We searched for the biaxial strain in the (001) plane that brings the density of ZrHf4N5 (Immm) to 12.57 g/cm³ within 0.01 g/cm³, using PBEsol in VASP 6.6.1. We can run at 0, +0.5, +1 and +1.5 % and at no other setting.

First result: 12.73 g/cm³, at 0 %.

The value so far is too high. Since stretching a crystal usually lowers its density, the next setting is +1 %, which gives 12.57 g/cm³.

The target, 12.57 g/cm³, is met within tolerance, and the search ends.